# Finding the biaxial strain in the (0001) plane that gives Se (P3_121) the wanted minimum direct gap

Task: find the biaxial strain in the (0001) plane at which the minimum direct gap of Se (P3_121) reaches 1.071 eV, within 0.030 eV. Each trial is an HSE06 calculation in VASP 6.6.1. The crystal structures were relaxed beforehand with PBE+D3(BJ), a different method from the one used for these values. Keep in mind that calculations are possible at -2, -1, 0, +1 and +2 % only.

A first calculation at 0 % yields 1.180 eV.

With the result above the target and only one run done, the direction is unclear. A run at +2 % gives 1.427 eV.

The last two runs, joined by a straight line, point to about -0.9 %. At -1 %, the nearest setting available, the result is 1.054 eV.

That is close enough to 1.071 eV to lie within the tolerance, so the search stops after three runs.

Below, each run appears in the order it was made.

\begin{tabular}{lr}
\hline
strain (\%) & minimum direct gap (eV) \\
\hline
0 & 1.180 \\
2 & 1.427 \\
-1 & 1.054 \\
\hline
\end{tabular}